Target: band gap of BaSrHf2O6 (P4/mmm) equal to 3.56 eV, tolerance 0.01 eV. Variable: strain along [110] under uniaxial stress. Method: LDA. Program: VASP 6.6.1. Runs are available only at the following settings: -1.5, -1, -0.5 and 0 %.

At 0 %, the calculated value is 3.59 eV. First run: boundary setting, value too high. Consequently only one direction is open. The next run, with -0.5 %, returns 3.56 eV. The search is terminated: the tolerance is satisfied after two runs.